The aim is to find the strain along [111] under uniaxial stress for which C (diamond) has a uniaxial stress of −17.21 GPa, to within 3.00 GPa. Calculations with AIREBO, carried out in LAMMPS, serve this purpose. For this purpose, computations are limited to the values -2.4, -1.2, +1.2 and +2.4 %.

The search begins at +2.4 %, where the result is 31.33 GPa. The result so far is too high. The relation that more stretching needs more tensile stress determines the side on which the search continues, and the calculation at +1.2 % yields 16.58 GPa. The last two runs, joined by a straight line, indicate the target at roughly −1.5 %. The closest setting that can be used is −1.2 %, where the result is −18.42 GPa. The result is therefore close enough to the target of −17.21 GPa, and the search ends after three runs.